We searched 13 crystals that contain hafnium for one with a longitudinal speed of sound of 4.07 km/s, to within 0.10 km/s. Candidates were calculated one after the other with PET-OMat-S in UPET.

The table below lists the mean atomic mass of each candidate, which is already known.

| candidate | mean atomic mass (u) |
|---|---|
| HfTa2NbC4 (C2/m) | 85.2 |
| HfNbN2 (P-3m1) | 74.9 |
| HfCo (CsCl type) | 118.7 |
| HfCrSiC (R3m) | 67.6 |
| Hf2VN3 (P2_1/m) | 75.0 |
| HfNbAs4 (Cm) | 95.2 |
| Zr3HfAl2C2 (P3m1) | 66.3 |
| HfFe2 (cubic Laves) | 96.7 |
| Hf2Ni3S2 (R-3m) | 85.3 |
| Hf2VO6 (P-3m1) | 56.0 |
| ZrHf3O8 (C222) | 62.9 |
| Zr7HfC8 (C2/m) | 57.1 |
| Zr3Hf3AlSn (R-3) | 119.4 |

Earlier results for crystals that contain hafnium show that those with a higher mean atomic mass mostly have a lower longitudinal speed of sound. We use this to guide the choice of candidates.

The search begins with Zr3HfAl2C2. Its longitudinal speed of sound is 6.10 km/s. This is above the target, so we turned to HfFe2, whose mean atomic mass of 96.7 u is higher. Its result is 4.19 km/s. This is too high, so the next candidate should have a higher mean atomic mass. We chose HfCo, with a mean atomic mass of 118.7 u, which gives 4.24 km/s. Here the rule of thumb does not hold: HfCo moves the result away from the target. Other factors besides the mean atomic mass evidently matter, and the search continues. Since the result is too high, we moved to a higher mean atomic mass and calculated Zr3Hf3AlSn (119.4 u), obtaining 4.13 km/s. This crystal satisfies the target of 4.07 km/s, which ends the search.